For BeSe (zinc blende), the strain along [111] under uniaxial stress is sought that gives a band gap of 2.149 eV to within 0.020 eV. Each setting is evaluated with PBEsol in VASP. Calculations are available only at -3.6, -2.4, -1.2 and 0 %, so the question can be answered only for these settings.

The search begins at 0 %, where the result is 2.458 eV. Because the opening run at the extreme end of the range already produced a value above the target, the search could move in one direction only. At −2.4 % the result was 2.254 eV.

A straight line through the last two runs reaches the target at about −3.6 %. The nearest available setting is −3.6 %, which gives 2.139 eV. With this value inside the tolerance, no further runs are needed.